Among 9 point defects in crystals that contain oxygen, I'm looking for one whose defect formation energy comes to 4.75 eV, within 0.08 eV. Method: vdW-DF-cx in SIESTA, one candidate per run. For each candidate, the outward shift of the neighbours from earlier calculations is as follows.

| candidate | crystal structure | defect | mean outward shift of neighbours (Å) |
|---|---|---|---|
| Li8PbO6 | R-3 | Li vacancy (3-fold site), cell of 29 atoms | 0.18 |
| NiSnCl2O2 | Pmm2 | O vacancy (site 2 of 2), cell of 23 atoms | 0.00 |
| NiO | P4_2/mmc | O vacancy, cell of 31 atoms | −0.14 |
| Sn3PbO8 | Cmmm | O vacancy (site 1 of 3), cell of 23 atoms | −0.03 |
| KCaCO3F | P-6m2 | K vacancy, cell of 27 atoms | 0.13 |
| Ba2TiPbO6 | Fm-3m | Pb-on-Ba antisite, cell of 30 atoms | 0.01 |
| ZrTi2Pb3O9 | Pm | Pb vacancy (6-fold site), cell of 29 atoms | 0.21 |
| LiCu3O2 | R-3m | Li vacancy, cell of 23 atoms | −0.22 |
| MgZn2O3 | I-4m2 | O vacancy (next to 4 Zn), cell of 29 atoms | −0.25 |

The choice leans on earlier results for point defects in crystals that contain oxygen, where a larger outward shift of the neighbours has mostly meant a higher defect formation energy.

The K vacancy in KCaCO3F goes first and comes out at 5.10 eV.

The result is above the target, so the next candidate should have a smaller outward shift of the neighbours. The Pb-on-Ba antisite in Ba2TiPbO6 has 0.01 Å and comes out at 4.71 eV.

This crystal fits the target of 4.75 eV. The search ends here.